Target mean nearest-neighbour distance within crystals of space group Cm

Among 11 crystals of space group Cm, one with a mean nearest-neighbour distance of 1.876 Å within 0.030 Å is sought. LDA calculations in VASP 6.6.1, one candidate at a time. Each candidate with its mean atomic mass, known beforehand:

| candidate | mean atomic mass (u) |
|---|---|
| ZrTi2Pb3O9 | 63.50 |
| Be2TeSe | 56.15 |
| Li2MgSiSe3S | 41.91 |
| GePbSe3 | 103.35 |
| Mn2MoSnO7 | 39.68 |
| Al3CuAg | 50.47 |
| Ga3AlAs4 | 66.98 |
| GaInSb2 | 107.02 |
| Zn4TeSe3 | 78.25 |
| Bi2Sb2Te2Se3S | 118.57 |
| Al4CoNi3Si4 | 37.94 |

In earlier results for crystals of space group Cm, mean atomic masses and mean nearest-neighbour distances mostly rise together: a higher mean atomic mass usually means a larger mean nearest-neighbour distance. This guides the choice. Starting with GaInSb2: mean nearest-neighbour distance 2.681 Å. The result is too high, which points to a lower mean atomic mass. The next candidate is therefore Mn2MoSnO7, with a mean atomic mass of 39.68 u, and it gives 1.884 Å. Match found after two runs: this crystal meets 1.876 Å within tolerance.